The maximum zone-centre phonon frequency without LO shift of Mg2ZnCdO4 (R-3m) depends on the pressure. Using PBEsol in VASP, we search for the setting that brings it to 656 cm⁻¹, within 3 cm⁻¹. Calculations can be carried out only at the following settings: 0, 5, 10 and 15 GPa.

We begin at 0 GPa and obtain 598 cm⁻¹. An extreme setting was tried first. Its result falls short of the target, which leaves settings on one side only. Next: 5 GPa, with 620 cm⁻¹. The last two runs suggest, by a linear estimate, a setting of about 13.2 GPa. The closest one available is 15 GPa, and it yields 657 cm⁻¹. With this value the target of 656 cm⁻¹ is met within the tolerance, and the search is finished.